For Sn4TeSeS2 (C2/m), the biaxial strain in the (100) plane is varied until the volume per atom is within 0.020 Å³ of 25.782 Å³. All runs use PBEsol in GPAW. No runs are provided outside the set -0.5, 0, +0.5 and +1 %.

Starting value: 25.895 Å³ at 0 %. -0.5 % is chosen next. The value so far is too high, and stretching a crystal usually gives it more volume. The run with -0.5 % gives 25.784 Å³. The result matches 25.782 Å³ within the tolerance. The search ends after two runs.